# Searching among crystals of four elements for a given transverse speed of sound

The search looks among 8 crystals of four elements for one with a transverse speed of sound of 1.7 km/s, to within 0.1 km/s. Candidates are calculated one after the other with LDA in GPAW 26.7.0.

The candidates and their known mean atomic mass are as follows:

| candidate | structure | mean atomic mass (u) |
|---|---|---|
| Ga4SbAs2P | P-42m | 72.7 |
| RbMg4As2P | P4/mmm | 45.4 |
| AlGa2InS6 | R3 | 47.4 |
| Al2InAs2P | I-4m2 | 58.3 |
| Al2GaAs2P | I-4m2 | 50.8 |
| LiIn2AgTe4 | I-4 | 106.9 |
| AlGaAsP | I2_12_12_1 | 50.7 |
| GaInAsP | R3m | 72.6 |

Among crystals of four elements, a higher mean atomic mass has mostly gone with a lower transverse speed of sound in earlier results, and the search uses this as a guide. First, Al2GaAs2P is calculated. Its transverse speed of sound is 3.4 km/s. To bring the value down, a crystal with a higher mean atomic mass is chosen: LiIn2AgTe4, at 106.9 u. It gives 1.5 km/s. The value falls short of the target. Next is Ga4SbAs2P, which has a lower mean atomic mass (72.7 u), and it gives 2.8 km/s. The search ended without a match. Judging by the results so far and the rule that guided the search, the wanted crystal should have a mean atomic mass between 72.7 u and 106.9 u, but none of the untried candidates falls in that range. The closest result was that of LiIn2AgTe4, at 1.5 km/s.